15 films with (11-20) faces that contain phosphorus are candidates. Target ionisation energy: 5.14 eV, within 0.03 eV. Each is calculated in turn with PBE in GPAW. Before these runs, each structure was relaxed with PBEsol.

From earlier calculations, the candidates have the following band gaps.

\begin{tabular}{lrrr}
\hline
candidate & crystal structure & film & band gap (eV) \\
\hline
B3PN2(11-20) & P3m1 & 6.9 Å & 0.25 \\
In3Sb2P(11-20) & P3m1 & 4.5 Å & 1.39 \\
Al2InP3(11-20) & P3m1 & 4.0 Å & 2.16 \\
AlGa2SbP2(11-20) & P3m1 & 8.0 Å & 0.91 \\
Ga2In2SbAsP2(11-20) & – & 8 Å, Sb at the surface & 1.31 \\
B2PN(11-20) & P3m1 & 5.8 Å & 0.87 \\
CdSnAsP(11-20) & R3m & 8.5 Å & 0.41 \\
GaInAsP(11-20) & R3m & 8.1 Å & 1.23 \\
In2TlP3(11-20) & P3m1 & 4.2 Å & 1.67 \\
InBP2(11-20) & P3m1 & 7.2 Å & 0.58 \\
AlIn2Sb2P(11-20) & P3m1 & 8.7 Å & 0.89 \\
GaTlAsP(11-20) & P3m1 & 6.1 Å & 0.49 \\
Ga2In2Sb3P(11-20) & – & 9 Å, P at the surface & 1.10 \\
In2AsP(11-20) & P3m1 & 8.4 Å & 1.32 \\
Al2GaInP4(11-20) & P3m1 & 7.8 Å & 1.90 \\
\hline
\end{tabular}

For films with (11-20) faces that contain phosphorus, earlier results link a larger band gap mostly to a higher ionisation energy, which guides the next choice.

Beginning with InBP2(11-20), the result is 4.82 eV. The result is too low, so GaInAsP(11-20) follows, its band gap larger at 1.23 eV. Result 5.11 eV. It is within tolerance, so this is the crystal sought.